At which biaxial strain in the (11-20) plane does Zn3HgTe4 (P3m1) have a mean nearest-neighbour distance of 2.634 Å? A deviation of up to 0.003 Å is accepted. The search uses PBEsol calculations run in Quantum ESPRESSO. Only the settings -1.5, 0, +1.5 and +3 % are available for runs.

The first setting is 0 %. It yields 2.654 Å. Status: the value is too high. Known relation: stretching a crystal usually moves its atoms apart. Next setting: -1.5 %. Result: 2.633 Å. The tolerance is met. The search concludes with two runs in total. The exact target of 2.634 Å corresponds to about -1.43 %. This follows from interpolation between runs.